Finding the biaxial strain in the (001) plane that gives MgAg3 (Cu3Au type) a chosen volume per atom

Problem: find the biaxial strain in the (001) plane for which the calculated volume per atom of MgAg3 (Cu3Au type) lies within 0.01 Å³ of 17.28 Å³. Method: r2SCAN, in the unnamed plane-wave code. Only the following settings are available for runs: -2.4, -1.6, -0.8 and 0 %.

The run at 0 % comes first and gives 17.48 Å³. Because stretching a crystal usually gives it more volume, a result that is too high points toward -1.6 %. Running at -1.6 %, we obtain 17.35 Å³.

A straight line through the last two runs reaches the target at about -2.46 %. The nearest available setting is -2.4 %, which gives 17.28 Å³. Since this is within the tolerance, the search is finished after three runs.